Here 8 indium-doped crystals that contain tin are checked one at a time for a change in volume per atom of 2.76 %, to within 0.10 %, using PBE in the unnamed code. Here is the distance to the site's neighbours of each candidate, from earlier calculations.

```
candidate  crystal structure                      defect  mean distance to neighbours (Å)
Ag6SnSb                 Pmm2  In-doped, cell of 32 atoms                             3.01
ZrPdSn          half-Heusler  In-doped, cell of 24 atoms                             2.79
Ni2AuSn               P4/mmm  In-doped, cell of 32 atoms                             2.80
AuPtSn2                P-3m1  In-doped, cell of 36 atoms                             2.86
Ag3Au3Sn2               Amm2  In-doped, cell of 32 atoms                             3.08
Mg2SiSnO6                 R3  In-doped, cell of 40 atoms                             2.16
Sn3Te2S                P-3m1  In-doped, cell of 24 atoms                             3.20
SnO2                    Pbcn  In-doped, cell of 24 atoms                             2.18
```

In earlier results for indium-doped crystals that contain tin, the change in volume per atom was mostly smaller where the distance to the site's neighbours was larger. This helps decide which candidate to try. The first candidate is In-doped Ni2AuSn. Its change in volume per atom comes out at −0.07 %. Since the result is too low, we turn to In-doped SnO2, which has a smaller distance to the site's neighbours (2.18 Å). It gives 1.60 %. The last result sits below the target. Next comes In-doped Mg2SiSnO6, with its smaller distance to the site's neighbours of 2.16 Å, and it gives 4.84 %. After three runs, nothing fits. Judging from the results and the search rule, the distance to the site's neighbours we need should lie between 2.16 Å and 2.18 Å, and no candidate left to try has a value there. Nearest was In-doped SnO2, with 1.60 %.